# Which of the crystals of space group P-42m that contain nitrogen reaches the wanted maximum zone-centre phonon frequency without LO shift

Among 12 crystals of space group P-42m that contain nitrogen, the one with a maximum zone-centre phonon frequency without LO shift of 937.72 cm⁻¹, within 10.00 cm⁻¹, was sought by calculating one candidate after another with PBEsol in Quantum ESPRESSO. Each candidate's mean atomic mass, available before the search, appears in the table below.

| candidate | mean atomic mass (u) |
|---|---|
| AlGaB2N4 | 22 |
| AlGa2BN4 | 29 |
| Y2ScAlN4 | 38 |
| ScAl2InN4 | 34 |
| B4AsPN2 | 22 |
| YAl2InN4 | 39 |
| YGa2InN4 | 50 |
| Al2GaInN4 | 37 |
| YAlGa2N4 | 39 |
| YAl2GaN4 | 34 |
| ScAl2GaN4 | 28 |
| ScAlGa2N4 | 33 |

Among crystals of space group P-42m that contain nitrogen, a higher mean atomic mass has mostly gone along with a lower maximum zone-centre phonon frequency without LO shift in earlier results, which served as a guide in this search.

The first calculation, for YAlGa2N4, gives a maximum zone-centre phonon frequency without LO shift of 686.26 cm⁻¹.

To raise the value, the search moves to a lower mean atomic mass and takes AlGaB2N4 (22 u), which gives 936.81 cm⁻¹.

The value is close enough to 937.72 cm⁻¹ to identify this crystal as the one sought, after two runs.